**Search among crystals that contain aluminium for a chosen volume per atom**

Which of 12 crystals that contain aluminium has a volume per atom of 16.5 Å³, within 0.7 Å³? The volume per atom is calculated for one candidate at a time with PBEsol in the unnamed code.

The mean atomic mass is available for all candidates before the search. The list follows.

| candidate | structure | mean atomic mass (u) |
|---|---|---|
| AlGa3Sb4 | Pm | 90.4 |
| BeAl2SiN4 | I-42m | 18.4 |
| Al2CdAg5 | Pmm2 | 88.2 |
| AlGaInAsP2 | Cm | 58.1 |
| TiAlCu | I4mm | 46.1 |
| Al5As3P2 | R3m | 42.2 |
| AlGa2InSb4 | Pmm2 | 96.0 |
| Al4CoPd4 | Cm | 65.8 |
| Al7GaAs8 | P-4m2 | 53.6 |
| MnAl2Ir | P4/mmm | 75.3 |
| Al5In3Sb8 | Cm | 90.8 |
| AlIn2SbN4 | I-4 | 54.3 |

Among crystals that contain aluminium, those with a higher mean atomic mass mostly have a larger volume per atom. The search uses this as a guide.

MnAl2Ir is calculated first. It gives 12.9 Å³. This is too low. A crystal with a higher mean atomic mass is next: Al2CdAg5, with 88.2 u. It gives 16.6 Å³. The crystal meets the target. No further candidates are needed.